We determine, through calculations with PBEsol in VASP 6.6.1, the biaxial strain in the (001) plane at which the in-plane stress of NaLiV2O6 (C2/c) equals 0.560 GPa within 0.100 GPa. Only the settings -2, -1, +1 and +2 % were available for the calculations, and any answer must be drawn from them.

The search opens with a run at -2 %, which gives -1.279 GPa. The value so far was too low. Because more stretching needs more tensile stress, the next run used -1 %, which gave -0.607 GPa. A straight line through the last two runs reaches the target at about +0.7 %. The nearest available setting is +1 %, which gives 0.533 GPa. The result falls within the tolerance, which ends the search after three runs.

Taken together, the runs form the sequence shown in the table below, from first to last.

```
strain (%)  in-plane stress (GPa)
-2                         -1.279
-1                         -0.607
1                           0.533
```